Calculations with PBEsol in Quantum ESPRESSO were used to establish at which pressure the mean nearest-neighbour distance of SiGeO4 (C2/m) comes to 1.8067 Å, with a tolerance of 0.0005 Å. Only the settings 0, 1.5, 3 and 6 GPa can be used for the runs.

An initial calculation at 1.5 GPa resulted in 1.8049 Å. Because pressure usually brings the atoms closer together, a result that is too low indicates on which side the next setting lies. 0 GPa was therefore run, giving 1.8070 Å.

With this result inside the tolerance, the search was concluded after two runs. An exact value of 1.8067 Å would be expected at approximately 0.21 GPa, by interpolation between the runs.